### A search of crystals that contain zirconium for a prescribed formation energy

One of 10 crystals that contain zirconium is to be identified whose formation energy comes to -3.377 eV/atom, within 0.100 eV/atom. The candidates are calculated in turn with PBE in GPAW 26.7.0.

For each candidate, the table below gives the mean nearest-neighbour distance obtained in previous calculations.

```
candidate    structure  mean nearest-neighbour distance (Å)
Zr2TiC3          P-3m1                               2.2800
Zr2InC        P6_3/mmc                               2.5213
ZrTi2MoSi4          Pm                               2.5079
ZrCuPb2         P4/nmm                               2.9118
Zr3Hf2NbZn6       Cmm2                               2.7866
ZrHfSi2           Cmmm                               2.7281
CaZrO3            Imma                               2.1475
ZrBrCl          P4/nmm                               2.7886
ZrNiSi2Ge2        F222                               2.6871
ZrO2            Pca2_1                               2.0704
```

Within crystals that contain zirconium, those with a larger mean nearest-neighbour distance have in earlier results mostly shown a higher formation energy. The next candidate is chosen with this in mind.

1. For Zr2TiC3, the first candidate, the calculation gives -0.877 eV/atom.
2. Being above the target, the result points to a crystal with a smaller mean nearest-neighbour distance. For ZrO2, with 2.0704 Å, the calculation gives -3.431 eV/atom.

This crystal is therefore the one sought, and the search ends.